The in-plane stress of ZrTi3N4 (Cmmm) depends on the biaxial strain in the (001) plane. Using r2SCAN in VASP, we search for the setting that brings it to 4.538 GPa, within 0.900 GPa. Each run must use one of the following settings: -1.6, -0.8, +0.8 and +1.6 %.

We begin at -1.6 % and obtain -9.703 GPa.

Because the current value is too low and more stretching needs more tensile stress, the setting is moved accordingly. The run at +0.8 % gives 4.534 GPa. With this value the target of 4.538 GPa is met within the tolerance, and the search is finished.